**Finding a crystal with a chosen band gap among films that contain gallium**

The task is to pick, from 12 films that contain gallium, a crystal whose band gap is 0.97 eV, give or take 0.06 eV. Each candidate is calculated in turn with PBE, using GPAW 26.7.0.

The following table gives one value per candidate: its mean nearest-neighbour distance, as found in earlier calculations.

```
candidate          crystal structure                     film  mean nearest-neighbour distance (Å)
Al2Ga2InSb5(100)                Imm2                    6.7 Å                               2.7013
Ga4Se5S(010)                       –   12 Å, S at the surface                               2.3670
Al2GaAsP2(010)                  Imm2                   11.7 Å                               2.3853
Li2Ga2Se3S(11-20)                  –    8 Å, S at the surface                               2.3395
CaGa2GeTe(11-20)              P6_3mc                    6.4 Å                               2.6682
GaInSbAs(11-20)                 P3m1                    6.5 Å                               2.5996
Al2Ga(001)                      C2/m                   14.1 Å                               2.8677
GaSb(11-20)                 wurtzite                    8.8 Å                               2.6626
GaCuSe2(110)                   I-42d                    8.0 Å                               2.3938
GaIn2Sb2As(11-20)               P3m1                    6.7 Å                               2.6720
Ti3Al10Ga2(100)                    –  11 Å, Ga at the surface                               2.7344
Al2GaAs3(100)                  I-4m2                    4.1 Å                               2.4234
```

Among films that contain gallium, a larger mean nearest-neighbour distance mostly goes together with a smaller band gap, as earlier results show. This gives us a useful hint for choosing the next candidate. To begin, we calculate Ti3Al10Ga2(100) and obtain a band gap of 0.00 eV. Since the value is too low, a crystal with a smaller mean nearest-neighbour distance is chosen next. This is GaCuSe2(110), with 2.3938 Å, and it gives 0.99 eV. This falls within the tolerance, so the search is complete after two runs, and this crystal is our answer.